## Searching crystals of two elements for a target density

Calculations with the unnamed code at the PBE level are applied to 12 crystals of two elements, one at a time, to find a crystal whose density is 5.32 g/cm³ within 0.30 g/cm³. The following table records the mean atomic mass, already known for every candidate.

| candidate | structure | mean atomic mass (u) |
|---|---|---|
| LiF | I4cm | 13 |
| B2O | R-3m | 13 |
| BaO3 | Fm-3m | 46 |
| SiGe3 | Cmmm | 61 |
| Zr2P3 | P-3m1 | 55 |
| CaB6 | Pm-3m | 15 |
| Cd5S | I4/mcm | 99 |
| Y3S | I4/mmm | 75 |
| CdSe4 | I4/mmm | 86 |
| Ta5Si | P4/mmm | 155 |
| Ru3B2 | P6_3/mmc | 65 |
| Cu2H3 | Pm-3m | 26 |

For crystals of two elements, earlier results show that the mean atomic mass and the density mostly rise together, with a higher mean atomic mass usually coinciding with a higher density, and the search made use of this. Ta5Si is taken as the first candidate and yields 14.85 g/cm³. Because the last value is too high, BaO3 is chosen next for its lower mean atomic mass of 46 u, yielding 4.90 g/cm³. Drawing a straight line through the two most recent results places the target at a mean atomic mass of roughly 51 u, which leads to Zr2P3 (55 u) and a result of 4.73 g/cm³. Against expectation, Zr2P3 takes the search further from the target, showing that the mean atomic mass does not account for everything. As the result falls short of the target, the search turns to a crystal with a higher mean atomic mass, namely SiGe3 (61 u), and obtains 5.53 g/cm³. As this result meets the target within the tolerance, this crystal is the one being looked for, and the search was complete after four runs.